The question: at which pressure does the lattice parameter a of MgAg (CsCl type) reach 3.2366 Å, within 0.0080 Å? Calculations with r2SCAN in the unnamed code answer it. Runs are available only at 0, 5, 10 and 15 GPa.

At 0 GPa, the first run yields 3.3047 Å. At this point the value is too high. A known fact helps here: pressure usually shortens the lattice parameters. It points the search toward 5 GPa. The value for 5 GPa is 3.2374 Å. This meets the target within the tolerance. The search took two runs.